Progress on finding the pressure that gives TaNbN2 (P3m1) the wanted lattice parameter a

At what pressure does the lattice parameter a of TaNbN2 (P3m1) come to 3.156 Å, within 0.005 Å? To answer this, we ran calculations with r2SCAN in VASP at a sequence of settings. The calculations could only be carried out at 0, 5, 10 and 20 GPa, so the answer has to be read from these settings.

The first run, at 10 GPa, gave 3.102 Å.

The value obtained so far was too low, and since pressure usually shortens the lattice parameters, the search moved to 5 GPa, which gave 3.128 Å.

A linear estimate from the latest two points places the target at roughly -0.4 GPa, and the run at the nearest setting, 0 GPa, returned 3.157 Å.

That is close enough to the target of 3.156 Å, and no further runs were needed.

For reference, every run mentioned above is collected in the following table in the order it was carried out.

\begin{tabular}{lr}
\hline
pressure (GPa) & a (Å) \\
\hline
10 & 3.102 \\
5 & 3.128 \\
0 & 3.157 \\
\hline
\end{tabular}